How the biaxial strain in the (10-10) plane can be chosen to give YCuTe2 (P3m1) a required mean nearest-neighbour distance

In this example we ask at which biaxial strain in the (10-10) plane the mean nearest-neighbour distance of YCuTe2 (P3m1) reaches 2.668 Å, within 0.002 Å. We answer the question with calculations using LDA in CP2K. It should be kept in mind that runs are possible at -1.2, 0, +1.2 and +2.4 % and at no other settings.

Our starting point is 0 %, which gives 2.659 Å.
Our result is too low, and we use what is known to decide the next step. As stretching a crystal usually moves its atoms apart, the appropriate setting is +1.2 %. With it we obtain 2.668 Å.
Since this value is close enough to the target of 2.668 Å, the search is complete. It took two runs.